Sought is a crystal among 8 films that contain niobium whose ionisation energy is 3.5 eV (within 0.1 eV). Candidates are calculated one after the other with PBEsol, using SIESTA. Prior to these calculations, the structures were relaxed with PBE.

Values of band gap, known for each candidate from previous calculations, are summarised in the following table.

| candidate | crystal structure | film | band gap (eV) |
|---|---|---|---|
| Li2TaNbO6(11-20) | R-3 | 7.8 Å | 2.59 |
| NbGaC2(10-10) | P6_3mc | 14.9 Å | 0.28 |
| MgNb2O6(100) | P-42_1m | 9.5 Å | 2.97 |
| Ba2LaNbO6(010) | C2/m | 9.2 Å | 2.28 |
| TaNbO5(100) | Pmn2_1 | 3.9 Å | 2.62 |
| Sc2TaNbO8(010) | Cmmm | 10.4 Å | 1.84 |
| LuNbO4(001) | P2_1 | 5.3 Å | 2.38 |
| NbBO4(110) | I4_1/amd | 8.9 Å | 2.55 |

For films that contain niobium, earlier results indicate that the ionisation energy is mostly higher when the band gap is larger. This trend was applied when selecting candidates.

For LuNbO4(001), the first candidate, an ionisation energy of 3.8 eV is calculated. Since the value is too high, a smaller band gap is looked for. Ba2LaNbO6(010) (2.28 eV) is chosen and gives 4.8 eV. With Ba2LaNbO6(010), the result moved away from the target instead of toward it. The band gap is evidently not all that counts, and further candidates are tried. Since the value is too high, a smaller band gap is looked for. Sc2TaNbO8(010) (1.84 eV) is chosen and gives 7.0 eV. Against the rule of thumb, Sc2TaNbO8(010) led further from the target, which shows that more than the band gap matters. The search is continued nonetheless. With the result above the target, NbGaC2(10-10) is calculated next, as its band gap of 0.28 eV is smaller. This yields 3.4 eV. This crystal is therefore the one that was sought, and the search ends after four runs.